This memo tracks a search on In2TeS (Fmmm). The biaxial strain in the (100) plane is varied until the strain normal to the plane is 0.4 % within 0.1 %. All runs use PBE in VASP. Results can be obtained only for -2, -1, +1 and +2 %.

The first run is at +1 %. It gives -0.4 %. Current result: too low. From physics, a crystal that is stretched in a plane usually gets thinner across it. So the search moves to -1 %. Result: 0.4 %. The run at -1 % gives 0.4 %. This is within tolerance. Done in two runs.